**Tuning the density of TiTe2 (CdI2 type) by biaxial strain in the (0001) plane**

Goal: find the biaxial strain in the (0001) plane that brings the density of TiTe2 (CdI2 type) to 6.53 g/cm³, give or take 0.01 g/cm³. Method: rev-vdW-DF2, code: VASP 6.6.1. Only -2.4, -1.6, -0.8 and 0 % are available as settings for a run.

At -1.6 % the result is 6.47 g/cm³.

The current result is too low. It helps to recall that stretching a crystal usually lowers its density. Following that, we moved to -2.4 %, with a result of 6.53 g/cm³.

That meets the target of 6.53 g/cm³ within the tolerance, so no further runs are needed.